Let us find, among 16 crystals that contain lanthanum, one whose density of states near the Fermi level is 0.878 states/eV per atom within 0.030 states/eV per atom. We calculate the candidates one by one with LAK in VASP 6.6.1. The atomic positions and cell shapes were taken from a relaxation with PBEsol.

For every candidate the mean atomic mass is already known. Here it is:

| candidate | structure | mean atomic mass (u) |
|---|---|---|
| LaAl2Ge2 | P-3m1 | 68 |
| LaNi2P2 | I4/mmm | 64 |
| LaIrSi3 | I4mm | 83 |
| LaFe2As2 | I4/mmm | 80 |
| LaTaCoAu | Amm2 | 144 |
| La2MoN2O2 | P-6m2 | 62 |
| La2Co2I | P-6m2 | 105 |
| LaNi2Si3 | P6/mmm | 57 |
| LaLuPCl | R3m | 95 |
| LaTiCoAu | Amm2 | 111 |
| La2Ni2I | P-6m2 | 104 |
| LaInRh2Pb | I4mm | 133 |
| LaRh5 | P6/mmm | 109 |
| La6InCdC2 | P4/mmm | 108 |
| La2AlGaSe6 | P4/mmm | 85 |
| LaMnCoSi2 | I-4m2 | 62 |

To choose the next candidate, we use a trend from earlier results for crystals that contain lanthanum: where the mean atomic mass is higher, the density of states near the Fermi level is mostly higher too. We start with LaNi2P2, which gives 0.352 states/eV per atom. Since the result is too low, LaTiCoAu comes next. Its mean atomic mass of 111 u is higher. The calculation gives 0.892 states/eV per atom. So this crystal is the one we were looking for.